## On the dependence of the lattice parameter a of CaZn2Sb2 (P-3m1) on pressure

This section determines the pressure at which CaZn2Sb2 (P-3m1) attains a lattice parameter a of 4.35 Å, within 0.01 Å, using PBE calculations carried out in VASP 6.6.1. Calculations are available at 0, 2, 4 and 6 GPa and at no other settings.

Starting at 0 GPa gives a value of 4.50 Å. So far the result is too high. It is known that pressure usually shortens the lattice parameters, and this points the search toward 2 GPa. The value there is 4.44 Å.

Moving the same way as before, but further, the next run at 4 GPa gives 4.39 Å. Drawing a straight line through the two latest points, one expects the target at roughly 5.6 GPa. At 6 GPa, the nearest setting available, the calculation gives 4.35 Å. With this result inside the tolerance, the search stops here, having taken four runs.